The question here is at which pressure the lattice parameter b of ScInSi2O7 (C2) reaches 8.5231 Å, within 0.0200 Å. I answered it with PBEsol calculations in CP2K 2026.2. Keep in mind that we can run it at 0, 3, 6 and 12 GPa, and at no other setting.

At 0 GPa, the first calculation gave 8.5952 Å. Up to now the value is too high. It is known that pressure usually shortens the lattice parameters. Following that, the search moves on to 6 GPa, where the result is 8.4426 Å. The linear estimate from the two latest runs is about 2.8 GPa. At 3 GPa, the nearest setting available, the result was 8.5241 Å. With 8.5241 Å at 3 GPa, the target is met. In all, this took three runs.